# Screening films that contain barium for a given net spin moment per atom

The search covers 11 films that contain barium, with the goal of a net spin moment per atom of 0.721 μB to within 0.030 μB. Candidates are calculated one by one with PBEsol as implemented in the unnamed plane-wave code. From earlier calculations, the density of states near the Fermi level is known for every candidate. The values are shown below.

| candidate | crystal structure | film | DOS within 0.2 eV of the Fermi level (states/eV per atom) |
|---|---|---|---|
| Ba3Ni3Cl4F14(11-20) | – | 11 Å, Cl at the surface | 0.32 |
| Ba2TiMnTeSe5(10-10) | – | 12 Å, Te at the surface | 0.36 |
| Ba3IrSeO5(010) | – | 12 Å, Se at the surface | 0.38 |
| Ba2CoPdAs2(11-20) | – | 9 Å, Co at the surface | 0.88 |
| BaFe2As2(100) | I4/mmm | 5.9 Å | 0.96 |
| Ba2Sr6Eu(10-11) | – | 10 Å, Eu at the surface | 1.46 |
| BaMn2P2(101) | I4/mmm | 7.2 Å | 0.79 |
| Ba3Ni3Br4F14(11-20) | – | 11 Å, Br at the surface | 0.51 |
| Ba3Mn6Sb2P4(101) | – | 11 Å, Sb at the surface | 0.68 |
| BaSrVO4(001) | – | 13 Å, Ba at the surface | 0.32 |
| BaCr2As2(101) | I4/mmm | 3.8 Å | 0.45 |

In earlier results for films that contain barium, those with a higher density of states near the Fermi level mostly had a larger net spin moment per atom. The search relies on this trend when choosing candidates.

1. The first candidate is BaSrVO4(001), whose net spin moment per atom comes out as 0.112 μB.
2. Because the last result is too low, the search moves to a crystal with a higher density of states near the Fermi level, namely BaMn2P2(101) (0.79 states/eV per atom). The result is 0.839 μB.
3. A linear estimate from the last two results suggests a density of states near the Fermi level of roughly 0.71 states/eV per atom. The closest remaining candidate is Ba3Mn6Sb2P4(101) (0.68 states/eV per atom), which yields 0.698 μB.

That result is within the tolerance, so this is the crystal that was sought.